## Selecting a crystal with a prescribed ionisation energy from films with (11-20) faces

The search covers 8 films with (11-20) faces and seeks an ionisation energy of 2.16 eV, within 0.07 eV. The ionisation energy of each candidate is calculated separately with PBEsol in SIESTA. The table below lists the mean nearest-neighbour distance of every candidate, taken from earlier calculations.

\begin{tabular}{lrrr}
\hline
candidate & crystal structure & film & mean nearest-neighbour distance (Å) \\
\hline
RbBa2PCl2(11-20) & P-6m2 & 8.9 Å & 3.0536 \\
Zn2Si2BiAsP2(11-20) & – & 8 Å, Bi at the surface & 2.3703 \\
ZnCdO2(11-20) & R3m & 5.1 Å & 1.9592 \\
CsNaF2(11-20) & R-3m & 7.6 Å & 2.3603 \\
BN(11-20) & wurtzite & 5.1 Å & 1.4734 \\
LiInO2(11-20) & R-3m & 9.5 Å & 2.0750 \\
ZnCdPF(11-20) & P-6m2 & 4.0 Å & 2.2846 \\
InAlSb2(11-20) & R3m & 8.9 Å & 2.7154 \\
\hline
\end{tabular}

For films with (11-20) faces, earlier results indicate that the mean nearest-neighbour distance and the ionisation energy mostly move in opposite directions: a larger mean nearest-neighbour distance tends to accompany a smaller value of ionisation energy. The choice of candidates follows this. For InAlSb2(11-20), the first candidate, the calculation gives 4.66 eV. Too high a value calls for a larger mean nearest-neighbour distance, so RbBa2PCl2(11-20) (3.0536 Å) follows. It gives 2.16 eV. With this result the search for a crystal matching 2.16 eV is complete.